# Screening crystals that contain zinc by minimum optical phonon frequency

Among 9 crystals that contain zinc, we look for one with a minimum optical phonon frequency of 83 cm⁻¹ within 2 cm⁻¹, calculating the minimum optical phonon frequency with PBEsol in Quantum ESPRESSO 7.5 for one candidate at a time. For each candidate, the bulk modulus is already known from earlier calculations:

| candidate | structure | bulk modulus (GPa) |
|---|---|---|
| ZnCdTe2 | R3m | 45.39 |
| ZnCdTeSe | Pmm2 | 51.60 |
| MgZnSeS | R3m | 59.98 |
| ZnAlAu | half-Heusler | 108.51 |
| Zn5Te4Se | I-4 | 52.17 |
| MgZn3Se4 | I-42m | 60.83 |
| Sc2ZnO4 | R3m | 163.13 |
| MgZnAl4Se8 | F-43m | 70.68 |
| KZn2BO3F2 | R32 | 22.69 |

Among crystals that contain zinc, a higher bulk modulus mostly goes with a higher minimum optical phonon frequency, according to earlier results. The search uses this to pick the next candidate.

The first candidate is Zn5Te4Se, and its minimum optical phonon frequency comes out as 63 cm⁻¹. The value falls short of the target, so we move to MgZnAl4Se8, whose bulk modulus of 70.68 GPa is higher. It gives 82 cm⁻¹. The result matches the target within the tolerance, which identifies this crystal as the one sought.